Determination of the share of Se replaced by S at which GeSnSe4 (P2/m) attains a specified density

Calculations with LDA in SIESTA are used to establish the share of Se replaced by S that gives GeSnSe4 (P2/m) a density of 5.2 g/cm³, to within 0.1 g/cm³. No settings other than 0, 25, 50, 75 and 100 % are available for runs.

A first calculation is made at 25 %, with the result 5.7 g/cm³.

The value is above the target, and the direction of change is not yet known, so 50 % is tried next. It gives 5.2 g/cm³. The tolerance is met, and no further runs are needed. In all, two runs were made.